**Which of the crystals that contain aluminium meets a target minimum direct gap**

Target: a minimum direct gap of 3.08 eV, within 0.20 eV. Candidates: 15 crystals that contain aluminium. Method: RPBE in SIESTA, one candidate per run. Known mean atomic masses of the candidates:

```
candidate         structure  mean atomic mass (u)
GaAlSb2               P-4m2                  85.1
Al8As5P3                R3m                  42.7
KAlO2                 Fd-3m                  24.5
LaAlO3     cubic perovskite                  42.8
Sc3AlN4                Cmmm                  27.2
Y2ScAlN4               P2/m                  38.2
TaAlO4                P-4m2                  45.3
Al2O3                  R-3c                  20.4
Al2O3                   R-3                  20.4
AlBP2                  P3m1                  24.9
Al2SbP                 P3m1                  51.7
AlGaInN3               Imm2                  42.3
LaAlO3                 R-3c                  42.8
AlInAs2                 R3m                  72.9
Al4AsP3                  Cm                  34.5
```

The choice draws on earlier results for crystals that contain aluminium: there, a higher mean atomic mass usually comes with a smaller minimum direct gap.

The first run, on Al8As5P3, yields 1.91 eV.

This is too low, so the next candidate has a lower mean atomic mass: Al4AsP3, at 34.5 u. It gives 1.84 eV.

Contrary to the rule, the result for Al4AsP3 is further from the target. Other factors besides the mean atomic mass play a part, and the search proceeds. Since the result lies below the target, KAlO2 comes next, with a lower mean atomic mass of 24.5 u. Its value is 3.09 eV.

The search ends here. This crystal meets the target of 3.08 eV.